# Searching crystals that contain cerium for a given Debye temperature

Which of 11 crystals that contain cerium has a Debye temperature of 414.56 K, within 8.00 K? To answer this, the candidates are calculated one at a time with MACE-MPA-0 in MACE. The table below lists the mean nearest-neighbour distance of each candidate. These values come from earlier calculations.

<table>
<tr><th>candidate</th><th>structure</th><th>mean nearest-neighbour distance (Å)</th></tr>
<tr><td>CeZnCu</td><td>Imm2</td><td>2.75</td></tr>
<tr><td>Ce2AsP</td><td>R-3m</td><td>2.92</td></tr>
<tr><td>CeB6</td><td>Pm-3m</td><td>1.83</td></tr>
<tr><td>LaCeAu2Bi2Sb2</td><td>Pmm2</td><td>3.11</td></tr>
<tr><td>CeTiS2</td><td>R-3m</td><td>2.59</td></tr>
<tr><td>KCeTiO4</td><td>P4/nmm</td><td>2.10</td></tr>
<tr><td>Ce2LuYO6</td><td>Pm</td><td>2.29</td></tr>
<tr><td>CeNi4Pb</td><td>Cmmm</td><td>2.55</td></tr>
<tr><td>CePdSn</td><td>half-Heusler</td><td>2.93</td></tr>
<tr><td>CeO</td><td>rock salt</td><td>2.49</td></tr>
<tr><td>CeS</td><td>rock salt</td><td>2.85</td></tr>
</table>

Among crystals that contain cerium, the mean nearest-neighbour distance and the Debye temperature mostly move in opposite directions. So a larger mean nearest-neighbour distance points to a lower Debye temperature. This guides the next choice.

The first candidate is CeNi4Pb. Its Debye temperature comes out as 263.51 K.

Since this is too low, KCeTiO4 is chosen next. Its mean nearest-neighbour distance, 2.10 Å, is smaller. It gives 410.76 K.

The value is close enough to 414.56 K. This crystal is therefore the answer.